The aim is to find the biaxial strain in the (111) plane at which CsPbCl3 (cubic perovskite) has an in-plane stress of 0.359 GPa (within 0.040 GPa), using PBEsol calculations carried out with VASP 6.6.1. At -1.6, -0.8, +0.8 and +1.6 %, and at no other setting, runs could be performed.

Starting at −0.8 %, the calculation yields −0.180 GPa.

Given that more stretching needs more tensile stress, and that the value so far is too low, the next setting is +1.6 %. It gives 0.371 GPa.

This lies within the tolerance, so the search ends here.